The task was to find which of 14 crystals of the Cu3Au type had a minimum optical phonon frequency of 163 cm⁻¹, within 4 cm⁻¹. The minimum optical phonon frequency was calculated with SevenNet-0 in SevenNet 0.13.0 for one candidate at a time. For each candidate, the mean nearest-neighbour distance was known from earlier calculations. The values were as follows.

| candidate | mean nearest-neighbour distance (Å) |
|---|---|
| TiNi3 | 2.5505 |
| MnAl3 | 2.7139 |
| Ni3Cu | 2.4954 |
| Ti3Mn | 2.7870 |
| TaCd3 | 3.0522 |
| MnNi3 | 2.5165 |
| Cu3Pt | 2.6295 |
| TaCo3 | 2.5745 |
| CrPt3 | 2.7719 |
| Ni3Ge | 2.5214 |
| Ni3Si | 2.4720 |
| CoCu3 | 2.5528 |
| ZrRh3 | 2.8126 |
| Ag3W | 2.9201 |

Among crystals of the Cu3Au type, a larger mean nearest-neighbour distance had mostly come with a lower minimum optical phonon frequency in earlier results, so this trend was followed when picking candidates. I started with Ni3Cu, which gave 176 cm⁻¹. To bring the value down, a candidate with a larger mean nearest-neighbour distance was needed. The choice was CoCu3, at 2.5528 Å, and its result was 159 cm⁻¹. The result was within the tolerance, so this crystal was the one looked for.